At which biaxial strain in the (001) plane does the volume per atom of Ca2ZrSnS6 (P2_1/c) reach 22.69 Å³, within 0.03 Å³? We answer this with r2SCAN calculations in VASP 6.6.1. Only the settings -0.8, 0, +0.8 and +1.6 % are available for runs.

We start at 0 % and get 22.26 Å³. So far the result is too low. We know that stretching a crystal usually gives it more volume, so we move to +1.6 % and get 22.71 Å³.

The result is within the tolerance, so no more runs are needed. The search took two runs. For exactly 22.69 Å³, interpolation between the runs gives about +1.529 %.